This entry records the search for the biaxial strain in the (0001) plane at which the mean nearest-neighbour distance of MoN (P6_3/mmc) reaches 2.152 Å, within 0.002 Å. Each run is a PBE calculation performed in Quantum ESPRESSO. Calculations are available only at the following settings: -3, -1.5, 0, +1.5 and +3 %.

The initial setting is +1.5 %, and the corresponding result is 2.176 Å. So far the result is too high. It is known that stretching a crystal usually moves its atoms apart. The search therefore moves to 0 %, which yields 2.164 Å.

The straight line defined by the last two runs meets the target at approximately −1.5 %. The next run is therefore made at −1.5 %, the nearest available setting, giving 2.153 Å. The result is within the tolerance, so no further run is needed. In total, three runs were made.